**The biaxial strain in the (001) plane required for a given volume per atom of ZrHfO4 (Cmmm)**

The aim is to establish the biaxial strain in the (001) plane for which the volume per atom of ZrHfO4 (Cmmm) lies within 0.040 Å³ of 12.691 Å³. To this end, runs at several settings were made with PBE in Quantum ESPRESSO. The available settings are restricted to -1.5, 0, +1.5 and +3 %, and no intermediate values can be computed.

Starting at 0 %, one obtains 12.955 Å³. The value obtained so far is too high. Since stretching a crystal usually gives it more volume, the next run is made at -1.5 %, which gives 12.693 Å³. The deviation from the target is within the tolerance, and the search ends here.